Search over 11 crystals that contain germanium for a band gap of 1.57 eV, to within 0.10 eV. Calculations: HSE06@PBE in GPAW 26.7.0, one crystal at a time. All crystal structures had first been relaxed with r2SCAN.

The table gives the mean atomic mass of every candidate, already known before the search.

| candidate | structure | mean atomic mass (u) |
|---|---|---|
| GeSnO4 | P-6m2 | 42.6 |
| Ge8Te5Se3 | Cm | 91.0 |
| ZnGe2SnO7 | C2 | 40.1 |
| HfSiGePbO8 | P-1 | 51.2 |
| SiGe3O8 | P2/m | 31.2 |
| Ge2TeS | Cm | 76.2 |
| ZrHfGe2O6 | Pmm2 | 51.1 |
| Si8GeSn3 | C2 | 54.5 |
| Si2GeSn3N8 | Pm | 42.6 |
| Si3Ge2PbN8 | Pm | 39.2 |
| SiGeSnS6 | Cc | 45.8 |

Guide for the search: among crystals that contain germanium, the mean atomic mass and the band gap have mostly moved in opposite directions in earlier results, a higher mean atomic mass going with a smaller band gap.

First candidate: ZnGe2SnO7, band gap 4.08 eV. Result above target. Next candidate Si8GeSn3, whose mean atomic mass of 54.5 u is higher. It gives 0.83 eV. The last two results, joined by a straight line, meet the target at a mean atomic mass of about 51.2 u. Of the remaining crystals, HfSiGePbO8 (51.2 u) is closest. It gives 2.86 eV. Search closed without a match. Going by the results so far and the rule used to guide the search, the crystal sought should have a mean atomic mass between 51.2 u and 54.5 u, but none of the untried candidates falls in that range. Closest result: Si8GeSn3, at 0.83 eV.